TaNbAl2S8 (C2): volume per atom against biaxial strain in the (001) plane

The task is to determine the biaxial strain in the (001) plane that brings the volume per atom of TaNbAl2S8 (C2) to 24.18 Å³, allowing a deviation of 0.10 Å³. Each run is a PBEsol calculation in VASP. Consider only -3, -1.5, 0, +1.5 and +3 %, since runs at any other setting are not possible here.

The first run, at 0 %, gives 24.59 Å³. The current result is too high. It is known that stretching a crystal usually gives it more volume. The search therefore moves to −1.5 %, which gives 24.14 Å³.

The tolerance is satisfied, and the search is complete. The exact value 24.18 Å³ corresponds, by interpolation between runs, to about −1.37 %.